The Drude plasma energy of AlRu (CsCl type) should come to 7.987 eV, within 0.007 eV. The strain along [110] under uniaxial stress that achieves this is sought with r2SCAN in the unnamed plane-wave code. The available settings are -1.6, -0.8, 0, +0.8 and +1.6 %, and nothing in between can be run.

Run one: 0 %, giving 8.025 eV. That is too high. One run cannot show which way to go, so a second one follows at -0.8 %. It gives 8.069 eV.

A straight line through the last two runs reaches the target near +0.69 %. The nearest available setting is +0.8 %, which gives 8.001 eV. That step moved toward the target, not far enough. A run at +1.6 % yields 7.965 eV. The search ends without a match. Between the neighbouring settings +0.8 % and +1.6 % the target of 7.987 eV is crossed, yet both results miss the tolerance. +0.8 % comes closest, at 8.001 eV. Linear interpolation puts the target near +1.11 %.